**Screening crystals of space group I4/mmm by density**

The aim is to find, among 10 crystals of space group I4/mmm, one with a density of 5.9 g/cm³, give or take 0.2 g/cm³. Candidates are calculated one by one with PBE in CP2K. For every candidate, the mean atomic mass is known in advance, as the table shows.

```
candidate  mean atomic mass (u)
Ag4WO4                    75.48
Y2CuS4                    52.80
ZnRe2                    145.93
Ti2VCN2                   31.12
Ba3Y2S6                   71.11
LaNi2Si2                  62.49
Y2Sc3N5                   38.27
Sc3In2N5                  43.45
Y4Sb2O                    87.88
LiMg2P2                   23.50
```

The choice is guided by a trend seen earlier for crystals of space group I4/mmm: those with a higher mean atomic mass tend to have a higher density. For the first candidate, Ti2VCN2, the calculated density is 5.5 g/cm³. Too low, so the next pick has a higher mean atomic mass. That is Y2Sc3N5, at 38.27 u, and it comes out at 4.9 g/cm³. Contrary to the rule of thumb, Y2Sc3N5 moved the result away from the target. Other factors besides mean atomic mass are at work, so the search continues. Since the value falls short, we turn to Sc3In2N5, with a higher mean atomic mass of 43.45 u. The result is 5.9 g/cm³. That matches 5.9 g/cm³ closely enough, so this crystal is the one.